Candidates among crystals of space group Cm that contain arsenic for a specified volume per atom

Using TPSS in VASP, I calculate the volume per atom of one candidate at a time, looking among 11 crystals of space group Cm that contain arsenic for a value of 28.34 Å³ within 0.50 Å³. Known values of the mean atomic mass for the candidates:

```
candidate	mean atomic mass (u)
Al2In4As3P3	69.24
Ga5As4P	67.93
In3AsPN	77.39
AlGaIn4As3P3	72.81
Ta2Nb4AsP5	80.28
B3AsPN	25.39
Al2AsN	35.72
GaIn5As4P2	83.79
Al5As4P	46.56
AlIn2SbAs2	88.04
Ga2In4As3P3	76.37
```

Guide for the choice: in earlier results for crystals of space group Cm that contain arsenic, crystals with a higher mean atomic mass have mostly had a larger volume per atom.

The first candidate is Ga2In4As3P3, and its volume per atom comes out as 25.76 Å³. Too low. I pick GaIn5As4P2, with a higher mean atomic mass of 83.79 u, and get 27.21 Å³. The linear estimate from the last two runs is a mean atomic mass near 89.57 u. The closest remaining candidate is AlIn2SbAs2, at 88.04 u. It gives 29.03 Å³. Outcome: no match. By my results and the rule guiding the search, the wanted mean atomic mass lies between 83.79 u and 88.04 u. None of the candidates I have not yet tried falls inside those bounds. The closest was AlIn2SbAs2, at 29.03 Å³.